At what pressure does the change in volume per atom of NaYAsBr (R3m) come to -5.36 %? A result within 0.50 % is accepted, and each run is made with LDA in Quantum ESPRESSO. Only a limited set of settings is available for the calculations, namely 2, 4, 6 and 8 GPa.

A first run is made at 6 GPa, and a value of -12.21 % is obtained. The value falls short of the target, but one run does not show which way to go. A further run at 4 GPa is made, and -9.09 % is obtained. The linear estimate from the last two runs is about 1.6 GPa. Since 2 GPa is the nearest available setting, it is chosen, and it gives -5.21 %. This value is accepted, as it lies within the tolerance of the target.

A summary of all runs is given in the following table, arranged in the order in which they were made.

| pressure (GPa) | change in volume (%) |
|---|---|
| 6 | -12.21 |
| 4 | -9.09 |
| 2 | -5.21 |